For CoNiSiGe (Pmmm), the aim is a lattice parameter c of 3.9993 Å, within 0.0040 Å. The pressure is varied, and each setting is calculated with PBEsol in GPAW. Calculations are available only at 0, 3, 6, 9 and 12 GPa.

The search begins at 0 GPa, which yields 4.0402 Å. So far the value is too high. The relevant fact is that pressure usually shortens the lattice parameters. Accordingly, 3 GPa is tried next. Its result is 4.0190 Å. A linear estimate based on the two most recent runs gives about 5.8 GPa. The nearest setting available is 6 GPa, and the result there is 3.9999 Å. This result is within the tolerance. No further run is needed.